Using PBE+D3(BJ) in VASP, we calculate the band gap of 10 crystals of space group P3_221 one at a time until one reaches 1.131 eV, within 0.100 eV. We already know the volume per atom of each candidate from previous calculations. The values are as follows.

```
candidate  volume per atom (Å³)
HgSe                     25.922
HgS                      23.812
HgO                      16.939
Se                       24.430
HgTe                     30.366
SiO2                     12.660
GeO2                     13.884
S                        23.816
CdSe                     24.198
SnO2                     16.316
```

Among crystals of space group P3_221, a larger volume per atom mostly goes with a smaller band gap, according to earlier results. This guides our next pick.

The first candidate is SnO2. It gives 1.646 eV. Since the value lies above the target, we move to a larger volume per atom and take HgO, at 16.939 Å³. It yields 1.183 eV. That value matches the target, 1.131 eV, and the search ends after two runs.